A sequence of runs with PBE+U in Quantum ESPRESSO is carried out to identify the biaxial strain in its plane at which the ionisation energy of MnBiSbTe4 (single layer) equals 4.786 eV within 0.020 eV. The crystal structures had previously been relaxed with PBE. The settings considered here are restricted to 0, +1.2, +2.4 and +3.6 %.

At 0 %, a value of 4.731 eV is obtained. The first calculation used the setting at one end of the range and gave a value below the target. The search was accordingly restricted to the remaining side, where +2.4 % yielded 4.909 eV. From a straight line through the two most recent results, the target is expected at about +0.7 %. The run is made at +1.2 %, the nearest available setting, and gives 4.833 eV. Between the neighbouring settings 0 % and +1.2 %, the computed values pass the target of 4.786 eV, but neither is within the tolerance. The smallest deviation is found for +1.2 %, at 4.833 eV. Interpolating linearly between the two gives an estimate of about +0.6 % for the target.